Searching films with (11-20) faces for a crystal with a given surface energy

Our aim is a crystal with a surface energy of 0.530 J/m², within 0.040 J/m², among 12 films with (11-20) faces. We calculate candidates one after the other with PBE in VASP.

Earlier calculations provide the mean nearest-neighbour distance of each candidate, listed below.

```
candidate         crystal structure   film  mean nearest-neighbour distance (Å)
SnPbTeSe(11-20)                 R3m  6.7 Å                                2.816
AlInAs2(11-20)                  R3m  8.4 Å                                2.514
SrIn2SbP(11-20)              P6_3mc  4.4 Å                                2.713
Ti2C(11-20)                    R-3m  6.2 Å                                2.048
SrAuBi(11-20)              P6_3/mmc  9.8 Å                                2.949
AlCoCu(11-20)                  P3m1  6.7 Å                                2.428
PdTe(11-20)               NiAs type  4.2 Å                                2.651
AlAs(11-20)                wurtzite  8.1 Å                                2.445
AlGaIn2N4(11-20)               P3m1  6.7 Å                                1.938
NiPdBiSb(11-20)                P3m1  8.3 Å                                2.599
GaInAsN(11-20)                  R3m  3.7 Å                                2.112
La2ScAlO6(11-20)                R-3  5.6 Å                                1.993
```

Among films with (11-20) faces, a larger mean nearest-neighbour distance mostly goes with a lower surface energy, according to earlier results. The search uses this to pick candidates. The first candidate is Ti2C(11-20), and its surface energy comes out at 2.897 J/m². To bring the value down, we take SrAuBi(11-20), a crystal with a larger mean nearest-neighbour distance of 2.949 Å. The result is 0.537 J/m². After two runs, SrAuBi(11-20) gives 0.537 J/m² and meets the target.